Finding a target band gap among crystals of space group Cm that contain phosphorus

The aim was to find, among 8 crystals of space group Cm that contain phosphorus, one whose band gap is 1.42 eV to within 0.02 eV. I used HSEsol in the unnamed code and calculated one candidate at a time. For the structures I relied on a prior relaxation with PBEsol.

Below, each candidate is listed with its known mean atomic mass.

| candidate | mean atomic mass (u) |
|---|---|
| AlGa3SbAs2P | 67.34 |
| Al3GaSbAs2P | 56.66 |
| Al2GaIn3As3P3 | 65.49 |
| Al4SbAs2P | 51.31 |
| AlIn4Sb2P3 | 82.27 |
| Al3In2As2P3 | 55.34 |
| Al2Ga2SbAs2P | 62.00 |
| Al2InAsP2 | 50.94 |

For crystals of space group Cm that contain phosphorus, earlier results indicate that a higher mean atomic mass mostly goes with a smaller value of band gap, and I chose the candidates with this in mind. The first candidate is Al3In2As2P3, and its band gap comes out as 1.61 eV. The result lies above the target, so the next candidate was Al3GaSbAs2P, with a higher mean atomic mass of 56.66 u. Its result is 1.40 eV. This crystal meets the target of 1.42 eV, and I ended the search here.